Which value of the biaxial strain in the (0001) plane gives Al2InN3 (P3m1) the required density

The task: find the biaxial strain in the (0001) plane at which Al2InN3 (P3m1) has a density of 5.17 g/cm³, give or take 0.02 g/cm³. Each trial is an LDA calculation run in CP2K 2026.2. Keep in mind that results can be obtained for -4.5, -3, -1.5 and 0 % only, so those are the settings we can check.

We start at 0 %. The result is 4.94 g/cm³.

The value so far is too low. Since stretching a crystal usually lowers its density, the next setting should be -1.5 %. It gives 5.06 g/cm³.

Drawing a straight line through the last two points, we expect the target near -2.9 %. We run the closest setting, -3 %, and get 5.18 g/cm³.

This meets the target of 5.17 g/cm³ within the tolerance, which took three runs in all.